At which strain along [100] under uniaxial stress does the density of TiTaWMo (Pmmn) come to 12.507 g/cm³, within 0.010 g/cm³? This is answered with calculations in LAMMPS, using EAM. The only settings that can be computed are -3, -1.5, 0, +1.5 and +3 %.

A first calculation at 0 % yields 12.609 g/cm³.
The current value is too high. From physics, stretching a crystal usually lowers its density. The search therefore moves to +1.5 %. This run gives 12.556 g/cm³.
The last two runs define a straight line. That line meets the target at about +2.9 %. The next run is at the nearest available setting, +3 %, and gives 12.505 g/cm³.
That meets the target of 12.507 g/cm³. No further runs are needed.